### Tuning the transverse strain of PdSe (P4_2/m) by adjusting the strain along [100] under uniaxial stress

For PdSe (P4_2/m), the aim is a transverse strain of 0.79 % within 0.08 %. The strain along [100] under uniaxial stress is varied, and each setting is calculated with PBEsol in Quantum ESPRESSO. The calculations are restricted to the following settings: -2, -1, +1 and +2 %.

The initial setting is -1 %, and it gives 0.39 %. Because a crystal that is stretched in one direction usually shrinks across it, a result that is too low tells us which side of the range to try next. We therefore choose -2 % and obtain 0.79 %. Since this matches the target of 0.79 % within the tolerance, no further runs are needed.